## CdSe (zinc blende): adjusting the share of Se replaced by S to obtain a set density

The aim of this part was to find the share of Se replaced by S at which the density of CdSe (zinc blende) reached 4.88 g/cm³, within 0.04 g/cm³. To answer this, calculations were run with PBEsol in GPAW. Calculations could be done only for the settings 0, 25, 50, 75 and 100 %, and no values between or beyond these were available.

A first run was made at 50 %. It gave 5.31 g/cm³.

The value was above the target. Since one run could not show the direction, a second run was made at 25 %, which gave 5.50 g/cm³.

The last step had gone the wrong way, so the next run was made at 75 %, on the other side. It gave 5.10 g/cm³.

Moving in the same direction, the next run was made at 100 %, further on than before. It gave 4.88 g/cm³.

The result was within the tolerance, and the search ended here after four runs.